Identifying, among films with (11-20) faces, a crystal with a specified ionisation energy

To find a crystal with an ionisation energy of 4.9 eV, within 0.1 eV, among 12 films with (11-20) faces, the candidates are calculated successively with PBE in CP2K. Relaxation of the crystal structures was carried out in advance with PBEsol.

The band gap of each candidate is known from earlier calculations and is listed below.

```
candidate          crystal structure                     film  band gap (eV)
MgZnSe2(11-20)                     –  10 Å, Se at the surface            2.3
Y2ScGaN4(11-20)                  R3m                    8.2 Å            0.7
MgAlInO4(11-20)                  R3m                    6.6 Å            2.0
AlIn2SbAs2(11-20)               P3m1                    8.6 Å            1.0
Ga3SbAs2(11-20)                 P3m1                    4.1 Å            1.3
Y4SeC2S(11-20)                     –    7 Å, S at the surface            0.8
MgSiN2(11-20)                   P3m1                    6.2 Å            1.9
YAlN2(11-20)                    P3m1                    8.6 Å            1.9
TlBiTe2(11-20)                  R-3m                    4.5 Å            1.0
Ge2TeSe(11-20)                   R3m                    4.0 Å            0.6
MnCdTeSe(11-20)                  R3m                    4.4 Å            0.8
ZnCdHgS3(11-20)                 P3m1                    6.0 Å            1.6
```

Among films with (11-20) faces, a larger band gap has in earlier results mostly gone together with a higher ionisation energy. The search draws on this tendency.

The first calculation, for Ge2TeSe(11-20), gives an ionisation energy of 4.7 eV.

Being too low, this value points to a crystal with a larger band gap. Y2ScGaN4(11-20), with 0.7 eV, is calculated next and gives 3.1 eV.

The outcome for Y2ScGaN4(11-20) runs against the guiding tendency and takes the value further from the target. The band gap is therefore an imperfect guide, and the search goes on. Being too low, this value points to a crystal with a larger band gap. MgSiN2(11-20), with 1.9 eV, is calculated next and gives 5.1 eV.

To lower the result, the search moves to a smaller band gap, selecting Ga3SbAs2(11-20) (1.3 eV). The value obtained is 5.1 eV.

Being too high, this value points to a crystal with a smaller band gap. AlIn2SbAs2(11-20), with 1.0 eV, is calculated next and gives 4.9 eV.

This crystal is therefore the one sought, and the search ends.